Among 15 crystals of three elements, we look for an effective electron mass of 0.15 mₑ, to within 0.02 mₑ, running PBE in VASP 6.6.1 for one candidate after another. The band gap of each candidate is known from earlier calculations, as listed below.

\begin{tabular}{lrr}
\hline
candidate & structure & band gap (eV) \\
\hline
Li3SiC2 & Imm2 & 1.09 \\
RbNaSe & Cmcm & 1.23 \\
BaTeO4 & I4\_1/a & 2.51 \\
Si2N2O & Imm2 & 4.69 \\
Al5InSb6 & P31m & 0.79 \\
Al2InSb3 & P3m1 & 0.44 \\
Ce3SnO8 & P4/mmm & 1.05 \\
MgGeO3 & R32 & 2.73 \\
B6PN5 & Cm & 1.36 \\
Mg2SiO4 & Pnma & 4.66 \\
Li8Se3S & Pm-3m & 2.97 \\
Hf2GeO6 & C222 & 4.35 \\
AlIn6P7 & R3m & 0.67 \\
Ge3Sn3N8 & Pm & 0.53 \\
SrAs2O6 & P-31m & 3.24 \\
\hline
\end{tabular}

Among crystals of three elements, earlier results show that a larger band gap mostly goes with a larger effective electron mass, and the choice follows this.

1. The first candidate is B6PN5, and its effective electron mass comes out as 0.45 mₑ.
2. With the value too high, Al2InSb3 is tried next for its smaller band gap of 0.44 eV. Result: 0.04 mₑ.
3. From the last two results, a straight line points to a band gap near 0.69 eV. Running AlIn6P7, at 0.67 eV, gives 0.06 mₑ.
4. Since the result falls short of the target, Li3SiC2 follows, with a larger band gap of 1.09 eV, and yields 0.86 mₑ.
5. Drawing a straight line through the last two points suggests a band gap of roughly 0.72 eV, so Al5InSb6 (0.79 eV) is next. It gives 0.15 mₑ.

With a result matching 0.15 mₑ, this crystal is the one looked for. It took five runs.